Finding the pressure that gives HfSnPb2O6 (P4/mmm) the wanted band gap

This memo describes a search for the pressure at which HfSnPb2O6 (P4/mmm) has a band gap of 2.570 eV, within 0.010 eV. Each run is a calculation with PBE in VASP. Runs are possible at 0, 2.5, 5 and 10 GPa and at no other setting.

A first run at 0 GPa gives 2.302 eV.

The starting setting sat at the edge of what is available, and the value it produced is too low. That leaves only settings on one side. Running 5 GPa next gives 2.477 eV.

A linear estimate from the last two runs puts the target at about 7.7 GPa. We run the nearest available setting, 10 GPa, and get 2.563 eV.

This is within the tolerance, so the search ends here after three runs.